## Screening crystals of space group Pm-3m that contain nitrogen by lattice parameter a

This section looks for a lattice parameter a of 4.30 Å among 12 crystals of space group Pm-3m that contain nitrogen, with a tolerance of 0.03 Å. Calculations use LDA in VASP and are done one by one. We already have the mean atomic mass for every candidate, as follows.

| candidate | mean atomic mass (u) |
|---|---|
| InBi3N4 | 99.72 |
| Mg3GaN | 31.33 |
| YGa3N4 | 44.26 |
| Sc3TiN4 | 29.85 |
| YIn3N4 | 61.17 |
| Zr3InN4 | 55.57 |
| La3LuN4 | 80.97 |
| Fe4N | 47.48 |
| Sc3AlN4 | 27.23 |
| Ti3InN4 | 39.31 |
| Al4As3N | 43.34 |
| YAl3N4 | 28.23 |

Earlier data on crystals of space group Pm-3m that contain nitrogen show a trend. A higher mean atomic mass mostly comes with a larger lattice parameter a.

The search begins with YGa3N4. The calculated lattice parameter a is 4.42 Å.

This is too high. A crystal with a lower mean atomic mass is next: Ti3InN4, with 39.31 u. It gives 4.31 Å.

This crystal is the one that was looked for.